I want to find which of the 11 crystals of four elements reaches a minimum direct gap of 4.9 eV, within 0.2 eV. To answer this I calculate one candidate at a time with r2SCAN0 in VASP. The crystal structures were relaxed beforehand with r2SCAN.

The mean atomic mass is already known for every candidate and is listed below.

```
candidate   structure  mean atomic mass (u)
Ba2TiSnO6      P4/mmm                 53.72
Ba2HfTiO6      P4/mmm                 59.70
AlGaBN3          P3m1                 24.92
Cu2ZnSnSe4        I-4                 78.38
KScZr2O6         Amm2                 36.25
CsLiNb2O6      P4/mmm                 42.17
ScAlGa2N4          Pm                 33.43
CsNaNb2O6      P4/mmm                 43.77
CsKNb2O6       P4/mmm                 45.38
GaBiTeS2         Imm2                 94.08
GaSbTeS2         Imm2                 76.64
```

Earlier results for crystals of four elements show that those with a higher mean atomic mass mostly have a smaller minimum direct gap. This relation guides the choice among the candidates.

1. I began with GaBiTeS2. Its minimum direct gap comes out as 2.8 eV.
2. Since the result is below the target, I picked a crystal with a lower mean atomic mass: GaSbTeS2, at 76.64 u. It gives 1.1 eV.
3. This is against the rule of thumb: GaSbTeS2 lies further from the target than before. Other factors besides mean atomic mass play a part, so I keep searching. Since the result is below the target, I picked a crystal with a lower mean atomic mass: ScAlGa2N4, at 33.43 u. It gives 5.0 eV.

This is the crystal I was looking for, so the search ends here.